The volume per atom of ZnBe2F6 (C222) is to be brought to 15.66 Å³, within 0.01 Å³, by adjusting the biaxial strain in the (001) plane. All runs use PET-OMat-S in UPET 0.3.1. The runs were restricted to 0, +0.8, +1.6 and +2.4 %, and no other settings can be evaluated.

A first calculation is made at 0 %, with the result 15.50 Å³. At this stage the result is too low. It is known that stretching a crystal usually gives it more volume. The search therefore moves to +1.6 %, where the value is 15.66 Å³. The target is thereby reached within the tolerance, which ends the search after a total of two runs.